At which pressure does the density of Na (bcc) reach 1.404 g/cm³, within 0.020 g/cm³? I answered this with PET-OMat-S calculations in UPET 0.3.1. Runs are possible at 0, 2, 4 and 6 GPa and at no other settings.

The first run, at 2 GPa, gives 1.240 g/cm³. The result so far is too low. Since pressure raises the density, I moved to 6 GPa, which gives 1.512 g/cm³.

Drawing a straight line through the last two results puts the target near 4.4 GPa. So next is 4 GPa, giving 1.390 g/cm³. That is close enough to 1.404 g/cm³, so I ended the search here.

I have put every run from the steps above into the following table, in the order they were made.

| pressure (GPa) | density (g/cm³) |
|---|---|
| 2 | 1.240 |
| 6 | 1.512 |
| 4 | 1.390 |